**Finding the biaxial strain in the (10-10) plane at which V2GaC (P6_3/mmc) reaches a target volume per atom**

Using the unnamed code with HSEsol, we search for the biaxial strain in the (10-10) plane that gives V2GaC (P6_3/mmc) a volume per atom of 11.741 Å³, accepting any result within 0.040 Å³ of this value. Runs are available at -2.4, -1.2, 0, +1.2 and +2.4 % and at no other setting.

A first calculation at 0 % gives a value of 11.328 Å³. As the current result is too low and stretching a crystal usually gives it more volume, the search continues on the side this indicates, with +2.4 %. That run gives 11.730 Å³. With this value inside the tolerance, the search is complete after two runs.